Calculations with PBE in GPAW are used to find the biaxial strain in the (0001) plane at which the mean nearest-neighbour distance of Al2SbP (R3m) equals 2.468 Å to within 0.001 Å. Within this work, runs are possible at -1, -0.5, 0, +0.5 and +1 % and at no other settings.

The first run, at −1 %, gives 2.460 Å.

It is known that stretching a crystal usually moves its atoms apart. With the present value too low, the next run therefore uses −0.5 %, which yields 2.464 Å.

The last two runs, joined by a straight line, place the target at about 0.00 %. At 0 %, the nearest setting to that, the result is 2.468 Å.

Here the tolerance is met, and the search stops after three runs in total.